Here are 8 crystals that contain strontium. We want one whose Young's modulus comes to 52.3 GPa, within 10.0 GPa. Candidates are calculated one after another with optB88-vdW in CP2K.

Previous work has computed the volume per atom for each candidate. The table collects these values.

| candidate | structure | volume per atom (Å³) |
|---|---|---|
| SrTiO3 | cubic perovskite | 12.2 |
| SrSnO3 | cubic perovskite | 14.0 |
| SrB6 | Pm-3m | 10.5 |
| SrIBr | P3m1 | 41.0 |
| Ba3SrBiSb | Imm2 | 44.1 |
| Ba3SrBiSb | Pmmm | 44.1 |
| SrCa3 | Cu3Au type | 44.6 |
| SrCa2As2 | P-3m1 | 30.5 |

Among crystals that contain strontium, a larger volume per atom usually goes with a lower Young's modulus. The search uses this as a guide.

We start with SrTiO3. The calculation gives 280.5 GPa. This is above the target. A candidate with a larger volume per atom should help, and SrIBr has one, at 41.0 Å³. Its result is 18.6 GPa. The result is too low. The next pick is SrCa2As2, with a smaller volume per atom of 30.5 Å³. It returns 56.4 GPa. That result is close enough to the target of 52.3 GPa. The search ends with this crystal.